At which strain along [001] under uniaxial stress does the band gap of Cs2AgSbCl6 (Fm-3m) come to 1.212 eV, within 0.009 eV? We answer this with calculations using PBEsol in VASP. We first relax all structures with PBE and then run the calculations on them. We restrict the calculations to the settings -3, -2, -1 and 0 %, since the setup admits no others.

Starting at -3 %, we find 1.094 eV.

With the first setting at the edge of the range and its value too low, the search has only one direction to go. It proceeds to -1 %, which gives 1.210 eV.

The result meets the target of 1.212 eV within the tolerance, so the search stops here.